This section looks for the share of Al replaced by Ga that gives AlCdAsSe (R3m) a density of 4.851 g/cm³, allowing a tolerance of 0.030 g/cm³. The calculations were carried out with PET-OMat-S in UPET. In practice, runs were possible at the following settings and no others: 0, 33.3, 66.7 and 100 %.

The search began with a run at 100 %, giving 5.238 g/cm³. The first run used the setting at one end of the available range, and the value it gave was too high. This meant that only the settings on one side of it were left to try, so the next run used 33.3 %, which gave 4.842 g/cm³. This lies close enough to the target of 4.851 g/cm³, and the search was therefore stopped after two runs. Interpolation between the runs places exactly 4.851 g/cm³ at about 34.8 %.